At which thickness of a film with (100) faces does the electron affinity of KGaF4 (I-4m2) come to 3.58 eV, within 0.02 eV? The question is addressed by calculations with PBEsol, carried out in Quantum ESPRESSO. Calculations are available only at 3.7, 7.4, 11.2 and 14.9 Å, so the question can be answered only for these settings.

Starting at 11.2 Å, the calculation returns 3.66 eV. Too high a value after one run leaves the direction open, so 14.9 Å is tried next and gives 3.89 eV.

Because the last change led away from the target, the next setting, 3.7 Å, lies on the other side. It gives 3.44 eV. With the target enclosed by the values at 3.7 Å and 11.2 Å, a run at the intermediate setting 7.4 Å follows. The result is 3.57 eV. The result is close enough to the target value of 3.58 eV, so the search ends after four runs.